Among 10 crystals that contain beryllium, we searched for one with an effective hole mass of 1.62 mₑ, within 0.04 mₑ, calculating one candidate at a time with SIESTA at the PBE level. Structural relaxation preceded these calculations and was done with PBEsol.

The following table collects the band gaps of the candidates, which are known from earlier calculations.

| candidate | band gap (eV) |
|---|---|
| MgBe3Se2S2 (R3m) | 1.855 |
| LaYBe2O5 (Cc) | 4.494 |
| Be3HgSe2S2 (R3m) | 0.563 |
| ZnBeCd4Te4Se2 (P3m1) | 0.524 |
| Be3CdSe2S2 (R3m) | 1.156 |
| Mg2Be4P3N (Cm) | 0.556 |
| Zn3BeO4 (P3m1) | 1.491 |
| LaScBe2O5 (Cc) | 4.359 |
| ZnBe3O4 (Amm2) | 3.740 |
| ZnBe3Se2S2 (R3m) | 1.888 |

Earlier results for crystals that contain beryllium show that those with a larger band gap mostly have a larger effective hole mass. This guides the choice among the candidates. Calculated first, MgBe3Se2S2 has an effective hole mass of 0.57 mₑ. As the result is too low, LaScBe2O5 was taken next because of its larger band gap, 4.359 eV, and it gives 1.24 mₑ. Since the result falls short of the target, we moved to a larger band gap and calculated LaYBe2O5 (4.494 eV), obtaining 1.60 mₑ. With this result, the search has found the crystal it was looking for, after three runs.